## Which share of Nb replaced by Zr brings the volume per atom of BaNb2PbO6 (P4/mmm) to its target value

At what share of Nb replaced by Zr does the volume per atom of BaNb2PbO6 (P4/mmm) come to 15.019 Å³, within 0.050 Å³? To answer this, we ran calculations with MACE-MPA-0 in MACE at a sequence of settings. Only the settings 0, 25, 50, 75 and 100 % were available for runs, and no values between them have been computed.

A first run at 100 % yielded 15.170 Å³. Since the first result was too high and had come from a setting at the edge of the range, every remaining candidate lay on a single side of it. The search moved to 50 %, and this run gave 14.638 Å³. Drawing a straight line through the two most recent results puts the target near 86 %. We therefore chose 75 %, which is as close as the settings allow, and found 15.030 Å³. Since this is within the tolerance, the search was complete.